To find which of 11 crystals that contain calcium has a volume per atom of 14.9 Å³ within 0.5 Å³, candidates are calculated singly with PBEsol in CP2K. The table lists the known mean atomic mass of every candidate.

| candidate | structure | mean atomic mass (u) |
|---|---|---|
| SrCa3Nb2O9 | P-3m1 | 35.84 |
| CaSiO3 | cubic perovskite | 23.23 |
| Ca3ZnO | Pm-3m | 40.32 |
| CaTa2SnO7 | Imma | 57.52 |
| Ba2SrCaNb2O9 | P-3m1 | 48.81 |
| SrCaGe2O6 | Pmma | 36.90 |
| SrCaTiSnO6 | I-4 | 39.03 |
| Ca3SnO | Pm-3m | 50.99 |
| CaCu4Sb12 | Im-3 | 103.26 |
| SrCaNb2O6 | P4/mmm | 40.95 |
| CaMoO4 | I4_1/a | 33.34 |

Among crystals that contain calcium, a higher mean atomic mass has mostly gone with a larger volume per atom in earlier results. The search uses this to pick the next candidate. SrCaNb2O6 comes first and gives a volume per atom of 13.0 Å³. Too low, so the search moves to a higher mean atomic mass. Ca3SnO, with 50.99 u, gives 22.4 Å³. Since the value is above the target, Ba2SrCaNb2O9 is chosen for its lower mean atomic mass of 48.81 u. Its result is 15.4 Å³. This crystal meets the target of 14.9 Å³, so the search stops here.